In search of the right biaxial strain in the (001) plane: the mean nearest-neighbour distance of CeIr3B (Pm-3m)

For CeIr3B (Pm-3m), I searched for the biaxial strain in the (001) plane that sets its mean nearest-neighbour distance to 2.275 Å, within 0.002 Å, using PBEsol in VASP. Only the following settings could be computed: -2.4, -1.6, -0.8 and 0 %.

At 0 %, the result is 2.286 Å. So far the value was too high. It is well established that stretching a crystal usually moves its atoms apart, so the next setting to try was -1.6 %, and it gave 2.262 Å.

A straight line through the last two runs reaches the target at about -0.73 %. The nearest setting available is -0.8 %, and it gives 2.274 Å. That is close enough to the target of 2.275 Å, so the search ends after three runs.